### Finding the pressure that gives Al3Ga2P5 (I-4m2) a chosen minimum direct gap

We searched for the pressure that gave Al3Ga2P5 (I-4m2) a minimum direct gap of 1.77 eV, within 0.01 eV. The calculations used BLYP+D3(BJ) in SIESTA 5.4.2. The crystal structures had been relaxed with PBE before these calculations. Runs were possible only at 0, 1.5, 3, 4.5 and 6 GPa.

We started at 0 GPa. The result was 1.82 eV. The first run sat at the edge of the available settings, and its value came out too high. That left one side to search. 1.5 GPa came next and gave 1.79 eV. A straight line through the last two runs reached the target at about 2.5 GPa. The nearest available setting was 3 GPa. It gave 1.77 eV. That fell within the tolerance. No further run was needed.